**Tuning the maximum zone-centre vibration frequency of Li6VCl8 (Fm-3m) by share of Cl replaced by Br**

This section searches for the share of Cl replaced by Br that brings the maximum zone-centre vibration frequency of Li6VCl8 (Fm-3m) to 410.3 cm⁻¹, within 3.0 cm⁻¹. All runs use PET-OMat-S in UPET. Our runs are limited to the settings 25, 50, 87.5 and 100 %.

The search starts at 100 %, where the result is 342.7 cm⁻¹. I start at one end of the range, and the result falls short. This leaves settings on one side only. With 50 %, the value becomes 395.8 cm⁻¹. The last two runs suggest, by a straight line, that the target lies at about 36 %. We therefore run at 25 %, the closest available choice, and get 410.2 cm⁻¹. The search stops here, with three runs in total, because this value matches 410.3 cm⁻¹ closely enough.